The density of states near the Fermi level of 14 crystals of the CdI2 type is calculated one candidate at a time, with r2SCAN+D3(BJ) in VASP 6.6.1, until one reaches 0.227 states/eV per atom within 0.020 states/eV per atom.

For each candidate, the mean nearest-neighbour distance from earlier calculations is:

```json
[
  {"candidate": "ZrTe2", "mean nearest-neighbour distance (Å)": 2.9024},
  {"candidate": "TiSe2", "mean nearest-neighbour distance (Å)": 2.5462},
  {"candidate": "VS2", "mean nearest-neighbour distance (Å)": 2.3352},
  {"candidate": "NiSe2", "mean nearest-neighbour distance (Å)": 2.3809},
  {"candidate": "TiTe2", "mean nearest-neighbour distance (Å)": 2.7620},
  {"candidate": "BaGe2", "mean nearest-neighbour distance (Å)": 2.8338},
  {"candidate": "CoO2", "mean nearest-neighbour distance (Å)": 1.8566},
  {"candidate": "PtTe2", "mean nearest-neighbour distance (Å)": 2.6997},
  {"candidate": "IrTe2", "mean nearest-neighbour distance (Å)": 2.6537},
  {"candidate": "HfTe2", "mean nearest-neighbour distance (Å)": 2.8776},
  {"candidate": "NbTe2", "mean nearest-neighbour distance (Å)": 2.7955},
  {"candidate": "TaO2", "mean nearest-neighbour distance (Å)": 2.0701},
  {"candidate": "NbS2", "mean nearest-neighbour distance (Å)": 2.4708},
  {"candidate": "VTe2", "mean nearest-neighbour distance (Å)": 2.7089}
]
```

The choice is guided by earlier results for crystals of the CdI2 type: a larger mean nearest-neighbour distance usually comes with a lower density of states near the Fermi level.

Starting with NbS2 gives a density of states near the Fermi level of 0.598 states/eV per atom.

The value lies above the target, so ZrTe2 is chosen for its larger mean nearest-neighbour distance, 2.9024 Å. It yields 0.222 states/eV per atom.

The target of 0.227 states/eV per atom is met by ZrTe2, at 0.222 states/eV per atom, after two runs.